**Candidate search for a given ionisation energy among films that contain gallium**

Among 10 films that contain gallium, one with an ionisation energy of 7.23 eV ± 0.04 eV is sought. Each candidate is calculated in turn, using PBEsol in the unnamed code.

Earlier calculations give the following values of mean nearest-neighbour distance for the candidates.

| candidate | crystal structure | film | mean nearest-neighbour distance (Å) |
|---|---|---|---|
| NbGaO4(100) | I-4m2 | 7.6 Å | 1.89 |
| Ga4SbAsP2(010) | Cm | 4.0 Å | 2.35 |
| GaInN2(010) | Cm | 5.0 Å | 1.95 |
| Ga3InSb2AsP(010) | Cm | 4.2 Å | 2.44 |
| GaInP2(11-20) | P3m1 | 6.0 Å | 2.38 |
| GaInBiAs(11-20) | R3m | 4.4 Å | 2.54 |
| AlGaAsN(11-20) | P3m1 | 8.8 Å | 2.03 |
| GaAs(11-20) | wurtzite | 8.0 Å | 2.42 |
| Ga2In2Te5S(010) | Cm | 8.3 Å | 2.55 |
| AlGa4P2N3(11-20) | R3m | 3.4 Å | 1.96 |

Guide for the choice: in earlier results on films that contain gallium, those with a larger mean nearest-neighbour distance mostly had a lower ionisation energy.

AlGa4P2N3(11-20) is calculated first: 5.77 eV. The value is too low. NbGaO4(100), with a smaller mean nearest-neighbour distance of 1.89 Å, comes next and gives 7.22 eV. This crystal satisfies the search for 7.23 eV. Total: two runs.